At which biaxial strain in the (001) plane does the minimum optical phonon frequency of Ag2Se (I4/mmm) reach 38.99 cm⁻¹, within 0.90 cm⁻¹? Runs with PET-OMat-S in UPET answer this. The available settings are -1, -0.5, 0, +0.5 and +1 %. No other setting can be run.

A first run at 0 % yields 37.07 cm⁻¹. The value is too low. One run gives no direction, so the next run is at +1 %, giving 28.92 cm⁻¹. Wrong direction. Going to the other side, at -0.5 %, the result is 39.32 cm⁻¹. That result is within the tolerance, and the search stops after three runs.